Ca2Ta2O7 (Fd-3m): finding the right share of Ca replaced by Sn for a target formation energy

We want the formation energy of Ca2Ta2O7 (Fd-3m) at -2.9005 eV/atom, within 0.0400 eV/atom, and need the share of Ca replaced by Sn that gets us there. Method: SevenNet-0, program: SevenNet. The available settings are limited to 0, 25, 50, 75 and 100 %, and the answer must be sought among these.

First run at 50 %: -2.6703 eV/atom.

Too high so far. To see which direction helps, a second run at 75 %: -2.4626 eV/atom.

From a straight line through the two latest results, the target should be near 22 %. At 25 %, the closest option, the result is -2.8773 eV/atom.

Close enough to -2.9005 eV/atom, so we're done.